The biaxial strain in the (110) plane needed for a chosen Fermi velocity in HfW (CsCl type)

Target: a Fermi velocity of 5.059 ×10⁵ m/s for HfW (CsCl type), with a tolerance of 0.010 ×10⁵ m/s. We vary the biaxial strain in the (110) plane and calculate each case with PBEsol in CP2K. Only 0, +0.8, +1.6 and +2.4 % are possible settings for a run here.

We start at 0 % and get 5.208 ×10⁵ m/s.

The first run used an end of the available range and gave a value above the target. Only settings on one side remain, so +0.8 % is run next. It gives 5.140 ×10⁵ m/s.

A linear estimate through the last two runs points to about +1.75 %. We run the nearest setting, +1.6 %, and obtain 5.056 ×10⁵ m/s.

That is within the tolerance, so the search stops here.